This entry searches 8 films with (001) faces that contain titanium for a surface energy of 1.941 J/m² within 0.050 J/m², calculating one candidate at a time by PBEsol in SIESTA. I list the mean nearest-neighbour distance of each candidate as found in earlier calculations.

```
candidate	crystal structure	film	mean nearest-neighbour distance (Å)
TiSi(001)	Pnma	9.9 Å	2.46
Ba2TiO4(001)	I4/mmm	13.5 Å	2.19
Ti(001)	fcc	12.2 Å	2.80
TiNiSi2(001)	Pmmn	9.7 Å	2.36
TiCu(001)	P4/nmm	11.8 Å	2.55
Ti3CN2(001)	I4/mmm	19.1 Å	2.09
ZrTiSiGe(001)	P2_1/m	13.6 Å	2.55
TiSi2(001)	Cmcm	8.9 Å	2.48
```

Among films with (001) faces that contain titanium, a larger mean nearest-neighbour distance has mostly gone with a higher surface energy in earlier results. I let this guide which candidate to try. A first calculation, for TiNiSi2(001), gives a surface energy of 1.525 J/m². Too low. I therefore pick TiSi2(001), whose mean nearest-neighbour distance is larger at 2.48 Å, and obtain 1.912 J/m². So this is the crystal the search was meant to find.